The in-plane stress of RuGe2 (Cmce) depends on the biaxial strain in the (001) plane. We seek the setting that gives −2.2 GPa, within 0.2 GPa, using calculations with r2SCAN in VASP 6.6.1. The search is restricted to the settings at which runs can be performed, namely -2, -1, +1 and +2 %.

A first calculation at +2 % gives a value of 2.8 GPa.

Because more stretching needs more tensile stress, a result that is too high tells us on which side of the current setting to look. The next run uses −1 % and yields −1.3 GPa.

A linear estimate from the last two results places the target near −1.7 %. We therefore run at −2 %, the nearest setting available, and obtain −2.1 GPa.

The result is within the tolerance, so the target of −2.2 GPa is met and no further runs are needed.